Calculations with PBEsol in GPAW were used to find the biaxial strain in the (0001) plane that brought the maximum zone-centre phonon frequency without LO shift of Ge2TeS (R3m) to 203.7 cm⁻¹, within 0.9 cm⁻¹. Only the settings -1.5, -0.75, 0, +0.75 and +1.5 % were available for runs.

First run at 0 %: 207.4 cm⁻¹. Since the value was too high and one run gave no direction, the next run was placed at −1.5 %. Result: 216.4 cm⁻¹. The last two results, joined by a straight line, put the target near +0.62 %. The next run was at +0.75 %, the closest available, and gave 203.1 cm⁻¹. This result was close enough to the target of 203.7 cm⁻¹, within the tolerance, and the search was finished.

The table below records every run, in the order in which it was carried out.

| strain (%) | max. phonon at Γ, no LO shift (cm⁻¹) |
|---|---|
| 0 | 207.4 |
| −1.5 | 216.4 |
| 0.75 | 203.1 |